For In2Se3 (P6_1), we search for the biaxial strain in the (0001) plane that gives a mean nearest-neighbour distance of 2.594 Å within 0.001 Å. The calculations use r2SCAN in VASP 6.6.1. Calculations are possible at -1, -0.5, 0, +0.5 and +1 % and at no intermediate or further settings.

A first calculation at 0 % gives 2.591 Å.

So far the result is too low, and stretching a crystal usually moves its atoms apart. The search therefore continues with +0.5 % and obtains 2.594 Å.

The value falls within the tolerance, and the search concludes here.